## ScAlN2 (C2/m): finding the biaxial strain in the (001) plane that gives a chosen minimum optical phonon frequency

Which biaxial strain in the (001) plane brings the minimum optical phonon frequency of ScAlN2 (C2/m) to 92 cm⁻¹, within 6 cm⁻¹? Calculations with PBEsol, carried out in VASP, settle this. Calculations can be run only at the settings 0, +1, +2 and +3 %.

The search starts at +2 %, where the value is 152 cm⁻¹. This is too high. One run does not show which way to go, so a second run follows at +1 %. It gives 196 cm⁻¹.

A linear estimate from the last two runs puts the target near +3.4 %. We run at +3 %, the closest available setting, and obtain 94 cm⁻¹. The result falls within the tolerance around the target. The search is complete after three runs.